### VCoNiSi6 (I4mm): biaxial strain in the (001) plane required for a target volume per atom

Runs with PBE in VASP 6.6.1 are used to locate the biaxial strain in the (001) plane at which the volume per atom of VCoNiSi6 (I4mm) equals 14.010 Å³, within 0.020 Å³. Only the following settings are open for runs: 0, +1, +2 and +3 %.

Run 1, at 0 %, gives 13.743 Å³.
The value is too low. Stretching a crystal usually gives it more volume, so the search moves to +1 %, which gives 13.878 Å³.
The last two runs, joined by a straight line, put the target near +2.0 %. At +2 %, the nearest setting, the result is 14.010 Å³.
The target was 14.010 Å³, and this result is within tolerance. Done.